**The minimum direct gap of YClO (P4/nmm) as a function of biaxial strain in the (001) plane**

The question here: at what biaxial strain in the (001) plane does the minimum direct gap of YClO (P4/nmm) reach 6.47 eV, within 0.01 eV? We answer it with HSE06@PBE calculations in GPAW. The crystal structures had been relaxed beforehand, using PBEsol. Calculations can be done at -1.5, 0, +1.5 and +3 % and at no other settings.

Starting at 0 %, we obtain 6.55 eV. The value is too high, and one run alone does not show the direction, so we add a run at +3 %. Result: 6.76 eV.

Drawing a straight line through the last two results, we expect the target at about -1.1 %. At -1.5 %, the nearest setting we can use, the result is 6.47 eV. This lands close enough to 6.47 eV, and we stop.

Here are all of these runs together, in the order in which we did them.

| strain (%) | minimum direct gap (eV) |
|---|---|
| 0 | 6.55 |
| 3 | 6.76 |
| -1.5 | 6.47 |